Among 12 crystals of space group P31m, we look for one whose minimum optical phonon frequency equals 160.7 cm⁻¹ within 5.0 cm⁻¹. Tblite 0.8.0 calculates the minimum optical phonon frequency at the GFN1-xTB level for one candidate at a time.

Earlier calculations give the volume per atom of each candidate, as listed below.

```
candidate,volume per atom (Å³)
In6SbAs2P3,28.103
ZrSi5C6,11.994
Si5PbC6,12.050
AlGa2In3P6,23.947
TaSi5C6,11.794
B6As5N,11.679
Al6As3P2N,19.614
Si5SnC6,11.574
Al5GaP6,21.598
Al2Ga3InAs6,23.251
Ga5SbAs6,24.942
Si5Sn,23.317
```

The choice draws on earlier results for crystals of space group P31m: where the volume per atom is larger, the minimum optical phonon frequency is mostly lower.

We start with Al5GaP6, which gives 87.7 cm⁻¹. Too low. The next choice is Si5PbC6, with a smaller volume per atom of 12.050 Å³, and it returns 140.2 cm⁻¹. Below target. Next comes Si5SnC6, with a smaller volume per atom (11.574 Å³), and the result is 159.6 cm⁻¹. The result lies within the tolerance, so this is the crystal we look for, found after three runs.